The target is a density of 8.85 g/cm³ for MnNi3 (Cu3Au type), with an accepted deviation of 0.01 g/cm³. The required biaxial strain in the (111) plane is found from a series of PBEsol calculations in VASP 6.6.1. Runs are possible at the following settings only: -0.5, 0, +0.5 and +1 %.

Starting at +1 %, the first result is 8.78 g/cm³. So far the result is too low. It is known that stretching a crystal usually lowers its density. The search is therefore moved to +0.5 %, and 8.85 g/cm³ is obtained. The target is thereby met within the tolerance, so no further runs are made.